## Finding the biaxial strain in the (10-10) plane at which Zn2Al2O5 (P6_3/mmc) reaches a given mean nearest-neighbour distance

The question is this. At which biaxial strain in the (10-10) plane does the mean nearest-neighbour distance of Zn2Al2O5 (P6_3/mmc) reach 1.926 Å, within 0.001 Å? Calculations with SevenNet-l3i5 in SevenNet 0.13.0 will answer it. Only the settings -3, -2, -1 and 0 % can be computed. Values between them are not available.

The first setting is 0 %. It gives 1.937 Å.

So far the result is too high. It is known that stretching a crystal usually moves its atoms apart. The search therefore moves to -1 %. The value there is 1.927 Å.

This lies within the tolerance of the target, so the search ends.